A crystal with a set density, sought among crystals that contain sulfur

Sought: which of 10 crystals that contain sulfur has a density of 5.55 g/cm³, within 0.10 g/cm³. The density is calculated with SOGGA11 in VASP, one candidate at a time.

Listed below is the mean atomic mass of each candidate, known beforehand.

| candidate | mean atomic mass (u) |
|---|---|
| Mg2AlAgS4 (Aem2) | 39.0 |
| GeS2 (rutile) | 45.6 |
| Cu3PS4 (P-43m) | 43.7 |
| AgGaS2 (I-42d) | 60.4 |
| Hf3SnS8 (P2) | 75.9 |
| Mg2AlAgS4 (I-4) | 39.0 |
| ZnCu2GeSe2S2 (Fmm2) | 60.9 |
| Cu3BiS4 (P-43m) | 66.0 |
| Cu6BiPS8 (F-43m) | 54.9 |
| Mg2AlAgS4 (I-42m) | 39.0 |

Among crystals that contain sulfur, a higher mean atomic mass has mostly gone with a higher density in earlier results. The choice is guided by this.

A first calculation, for Cu3BiS4, gives 5.34 g/cm³. Too low. Next comes Hf3SnS8, whose mean atomic mass is higher (75.9 u). Result: 5.58 g/cm³. The crystal sought has been found.